Objective: the strain along [001] under uniaxial stress at which InSb (zinc blende) has a transverse strain of -0.69 %, to within 0.07 %. Method: optB88-vdW as implemented in SIESTA 5.4.2. Calculations are available only at the following settings: -2, -1, +1 and +2 %.

Starting at +1 %, the calculation returns -0.34 %.

It is known that a crystal that is stretched in one direction usually shrinks across it. As the value so far is too high, the search moves to +2 %, which gives -0.68 %. With this result inside the tolerance, the search concludes after two runs.